I wanted to know at which thickness of a film with (11-20) faces the minimum direct gap of CdTe (wurtzite) would come to 1.69 eV, within 0.02 eV. This was worked out with SCAN calculations in VASP. Before these calculations, all structures had been relaxed with PBEsol. Runs were possible only at the settings 6.9, 9.2, 11.5 and 13.8 Å, so the calculations were limited to these values.

The search began at 9.2 Å, with a result of 1.96 eV.

The value was above the target. Since one run could not show the direction, a second run was made at 13.8 Å, which gave 1.69 eV. This result was close enough to the target of 1.69 eV, and the search was stopped after two runs.